# Finding the biaxial strain in the (10-10) plane that gives LiNbO3 (R3c) a chosen density

For LiNbO3 (R3c), we look for the biaxial strain in the (10-10) plane that gives a density of 4.50 g/cm³, to within 0.01 g/cm³. Each run is a PET-OMat-S calculation in UPET. Only the settings -1.5, -1, -0.5 and 0 % are open to calculation, and no values in between can be tried.

We begin at 0 % and obtain 4.44 g/cm³. So far the value is too low. Physics gives a clear hint here: stretching a crystal usually lowers its density. Following that hint, we move to -0.5 % and obtain 4.47 g/cm³.

By a straight-line estimate from the two latest runs, we need about -1.00 %. The closest setting is -1 %, which gives 4.50 g/cm³. This is within the tolerance, and the search ends here after three runs.